PBEsol+D3 calculations in GPAW 26.7.0, one candidate at a time, are used to find which of 16 crystals that contain sulfur has a band gap of 1.36 eV to within 0.09 eV. Before the calculations, each structure was relaxed using PBE. The table lists the mean atomic mass, known beforehand, for each candidate.

```
candidate             mean atomic mass (u)
MgCdS2 (R3m)                         50.21
CdZnS2 (R3m)                         60.48
K8SeS3 (Pm-3m)                       40.66
Zn2BeTeS2 (Imm2)                     55.25
CdPbS2 (R3m)                         95.93
Zn3CdTe2S2 (P-4m2)                   78.48
InAuSeS (I2_12_12_1)                105.71
Ag3Bi2SbS6 (P-3m1)                   87.97
Ag3Bi2AsS6 (P-3m1)                   84.07
InCuSeS (I2_12_12_1)                 72.35
K2S (antifluorite)                   36.75
Ag6TeSI2 (C2)                       106.07
Mg8TeSe3S4 (P3m1)                    42.95
In2S3 (Imm2)                         65.16
CdHgSeS (R3m)                       106.01
MgS (P6_3mc)                         28.18
```

For crystals that contain sulfur, earlier results link mean atomic mass and band gap: where the mean atomic mass is higher, the band gap is mostly smaller. This sets the order of the search.

First candidate: Ag3Bi2SbS6, band gap 0.15 eV. To bring the value up, Zn2BeTeS2 is chosen for its lower mean atomic mass (55.25 u). Result: 1.28 eV. That is within the tolerance around the target of 1.36 eV, so this crystal is the answer. The search took two runs.